Target: a volume per atom of 13.59 Å³ for KLaSn2O6 (P4/mmm), within 0.03 Å³. To get there, the biaxial strain in the (001) plane is changed and each run is calculated in Quantum ESPRESSO 7.5 with PBEsol. Runs can be done only at 0, +1, +2 and +3 %.

Beginning with 0 %, the value comes out at 13.38 Å³. Current value too low. As stretching a crystal usually gives it more volume, +2 % is the setting to try now. It gives 13.76 Å³.

A straight line through the last two runs reaches the target at about +1.1 %. The nearest available setting is +1 %, which gives 13.57 Å³. Done after three runs. The setting +1 % gives 13.57 Å³.